## Picking one of the single layers by its electron affinity

Goal: find which of 13 single layers has an electron affinity of 5.696 eV, within 0.080 eV. We calculate the electron affinity one candidate at a time with r2SCAN+rVV10 in VASP. Before these calculations, another method, PBEsol, relaxes the crystal structures.

The table lists the band gap of every candidate, taken from earlier calculations.

\begin{tabular}{lr}
\hline
candidate & band gap (eV) \\
\hline
ZrHfS4 & 1.429 \\
ZrHf2Ti2S10 & 0.867 \\
InS & 2.361 \\
HgGeCl6 & 2.953 \\
Bi2Se3 & 1.205 \\
GaTe & 1.846 \\
SnSe & 0.911 \\
In2Se3 & 0.744 \\
ZrSe2 & 0.681 \\
Bi3SbTe6 & 1.140 \\
Bi4Se3S3 & 1.292 \\
CdGeCl6 & 3.167 \\
GeSeS & 0.220 \\
\hline
\end{tabular}

Within single layers, earlier results show that a larger band gap mostly means a smaller electron affinity. The search relies on this rule for these crystals only.

1. We begin the search at HgGeCl6, which yields 4.857 eV.
2. Below target, so a smaller band gap is next: GaTe (1.846 eV) gives 3.717 eV.
3. The result for GaTe moves away from the target, against the rule of thumb. So the band gap is not all that counts, and we continue. Since the value is too low, we try GeSeS, which has a smaller band gap (0.220 eV). Result: 5.657 eV.

The result meets the target of 5.696 eV, so this crystal is the answer.